## Looking through crystals of space group R-3m for a given maximum zone-centre phonon frequency without LO shift

I am looking for a crystal among 10 crystals of space group R-3m whose maximum zone-centre phonon frequency without LO shift is 669.6 cm⁻¹, within 10.0 cm⁻¹. Each candidate is calculated in turn with PET-MAD-S 1.6+D3(BJ) in UPET 0.3.1. The candidates and their known mean atomic masses are:

```
candidate,mean atomic mass (u)
LiAgSb2F12,36.64
NaBiF4,51.33
NaAsF4,28.98
Sc2Al2GaN5,28.36
AgHF2,36.72
CdPtCl6,65.02
NaSbF4,36.79
MgGeN2,31.24
NaPF4,21.66
InAlN2,42.45
```

For crystals of space group R-3m, those whose mean atomic mass is higher have mostly had a maximum zone-centre phonon frequency without LO shift that is lower, according to earlier results. That guides which candidate comes next. First candidate: NaBiF4, with a maximum zone-centre phonon frequency without LO shift of 434.7 cm⁻¹. Below target. The next choice is InAlN2, with a lower mean atomic mass of 42.45 u, giving 663.9 cm⁻¹. That matches the target of 669.6 cm⁻¹, and the search stops after two runs.